Finding the strain along [010] under uniaxial stress that gives Zr6CN5 (C2/m) a target volume per atom

The question here is at which strain along [010] under uniaxial stress the volume per atom of Zr6CN5 (C2/m) reaches 12.40 Å³, within 0.01 Å³, and we answer it with SevenNet-0 calculations in SevenNet. Runs are only possible at the following settings: -2, -1, 0, +1 and +2 %.

At 0 %, the first calculation yields 12.45 Å³. Our current value is too high. Physics points the way here: stretching a crystal usually gives it more volume. Following that, we moved to −1 % and obtained 12.40 Å³. The result is within the tolerance, which completes the search after two runs.